Among 14 crystals of space group P6_3/mmc, the task is to find one with a volume per atom of 24.2 Å³, within 2.0 Å³. The volume per atom is calculated with r2SCAN in VASP 6.6.1, one candidate at a time. The table below lists the mean atomic mass of each candidate, which is already known.

```
candidate  mean atomic mass (u)
Ca                        40.08
KBr                       59.50
SiSe3                     66.25
Br                        79.90
KF                        29.05
BiTe                     168.29
CaSe                      59.52
Co                        58.93
Ni2Si                     48.49
KI                        83.00
Ti2AlC                    33.68
PbTe                     167.40
RbBr                      82.69
KCl                       37.27
```

For crystals of space group P6_3/mmc, earlier results indicate that the volume per atom is mostly larger where the mean atomic mass is higher. The choice of candidates follows this trend. Starting with KBr, the calculated volume per atom is 44.8 Å³. This is too high, so the next candidate has a lower mean atomic mass: KF, whose mean atomic mass is 29.05 u. It gives 22.9 Å³. This crystal meets the requirement, and the search ends here.